**Finding the biaxial strain in the (0001) plane that gives Sc4InN5 (R-3m) a target volume per atom**

The target here is a volume per atom of 11.70 Å³ for Sc4InN5 (R-3m), accepted within 0.03 Å³. Runs at different values of the biaxial strain in the (0001) plane are calculated with PBE in VASP until one meets it. No run can be made at settings other than -1.6, -0.8, 0, +0.8 and +1.6 %.

At +0.8 %, the first calculation gives 11.98 Å³.
Because stretching a crystal usually gives it more volume, and the value so far is too high, the workflow moves to -0.8 %. This run gives 11.69 Å³.
The search is complete after two runs, because this value is within the tolerance.
If the results are interpolated, the setting for exactly 11.70 Å³ comes out at about -0.745 %.